This entry tracks the search for the biaxial strain in the (001) plane that brings the strain normal to the plane of AlInAsP (Pmm2) to −0.89 %, within 0.20 %, using MACE-MPA-0 calculations in MACE. Keep in mind that results exist only at -1.5, -0.75, +0.75 and +1.5 %.

We start at −0.75 %, which gives 0.99 %. So far the result is too high. We know that a crystal that is stretched in a plane usually gets thinner across it, so the search moves to +1.5 %. That run gives −1.88 %. From the last two runs, a linear estimate gives roughly +0.72 %. The next run is at +0.75 %, the nearest available, and gives −0.97 %. It is within the tolerance, so the search is done after three runs.